AlCuPBr (single layer): adjusting biaxial strain in its plane to reach a given mean nearest-neighbour distance

At what biaxial strain in its plane does AlCuPBr (single layer) have a mean nearest-neighbour distance of 2.355 Å, to within 0.001 Å? I find out with calculations in GPAW 26.7.0, using PBE. The available settings are limited to -1, -0.5, 0, +0.5 and +1 %. No other settings can be run.

I start at 0 % and obtain 2.360 Å.

So far the result is too high. It is known that stretching a crystal usually moves its atoms apart. This points me to -1 %, and that run gives 2.355 Å. This result lies close enough to 2.355 Å, and the search ends after two runs.